## Target surface energy for Hf4BiAsP2 (P-6m2): a search over thickness of a film with (11-20) faces

The aim is to find the thickness of a film with (11-20) faces at which Hf4BiAsP2 (P-6m2) has a surface energy of 1.59 J/m², to within 0.01 J/m². I use r2SCAN in the unnamed code. The settings I can compute are limited to 3.7, 5.6, 7.5 and 9.3 Å.

My first run is at 9.3 Å. It gives 1.64 J/m². My first run used the setting at one end of the range, and its result came out too high. That leaves only settings on one side, so I ran 7.5 Å next, which gives 1.62 J/m². Right direction, but too short a step. I continue to 3.7 Å and get 1.13 J/m². With the target between the values at 3.7 Å and 7.5 Å, I choose 5.6 Å next. The result is 1.59 J/m². It matches the target of 1.59 J/m² within the tolerance. Search complete.